# Looking through crystals that contain aluminium for the right Grüneisen parameter

The aim here is to find, among 11 crystals that contain aluminium, one with a Grüneisen parameter of 1.924 to within 0.060. Each candidate gets its own PBEsol calculation in VASP, one after the other.

Earlier calculations already give the bulk modulus of each candidate, listed below.

| candidate | bulk modulus (GPa) |
|---|---|
| TiAlCu2 (Heusler) | 148.3 |
| AlGa2InP4 (P-42m) | 79.7 |
| Al3Rh2Ru (P-3m1) | 217.9 |
| AlCu (WC type) | 121.8 |
| Al4NiOs3 (Im-3m) | 232.9 |
| LuAl3 (Cu3Au type) | 86.0 |
| Al3Cu (Cu3Au type) | 100.1 |
| BaSr2Al3Ge3H3 (R3) | 51.9 |
| Al3Pt2 (P-3m1) | 166.8 |
| Al3AsP2 (P3m1) | 81.7 |
| GaAlP2 (P3m1) | 85.8 |

Among crystals that contain aluminium, a higher bulk modulus has mostly gone with a larger Grüneisen parameter in earlier results, so that is our guide here.

1. Starting with GaAlP2, we get a Grüneisen parameter of 0.537.
2. The result is below the target, so the next pick has a higher bulk modulus. That is Al3Rh2Ru, with 217.9 GPa, and it gives 1.821.
3. Drawing a straight line through the two latest results, the target should sit at a bulk modulus of roughly 228.5 GPa. Among those left, Al4NiOs3 is nearest at 232.9 GPa. Its result is 1.886.

With that, we have found the crystal we wanted, and no further candidates need checking.